Selecting one of the crystals that contain barium by its band gap

The question is which of 12 crystals that contain barium reaches a band gap of 4.367 eV to within 0.200 eV. Candidates are calculated one after another with PBEsol in Quantum ESPRESSO. The mean atomic mass of each candidate is already known and is listed below.

| candidate | structure | mean atomic mass (u) |
|---|---|---|
| BaNaInP2 | P-4m2 | 67.4 |
| Ba2LaTaO6 | Pmm2 | 69.1 |
| BaNiPdAs2 | P2/m | 90.5 |
| BaSeS | Cc | 82.8 |
| BaSrHgP2 | Cmc2_1 | 97.5 |
| Ba2NiI2Cl4 | I4/mmm | 81.0 |
| BaGaBCl2O3 | P6_3/m | 42.1 |
| BaCN2 | R-3m | 44.3 |
| BaHfAl2O6 | Imm2 | 46.6 |
| BaLaScO4 | I4mm | 55.0 |
| Ba2NaIO6 | Fm-3m | 52.1 |
| Ba2NiPtS6 | P3m1 | 72.1 |

Earlier work on crystals that contain barium shows that a higher mean atomic mass is mostly found together with a smaller band gap, and this is used to direct the search. Candidate 1: BaCN2. Result: 2.908 eV. This is too low, so a crystal with a lower mean atomic mass is taken next: BaGaBCl2O3, with 42.1 u. It gives 4.291 eV. The crystal sought has thus been found, and the search is complete.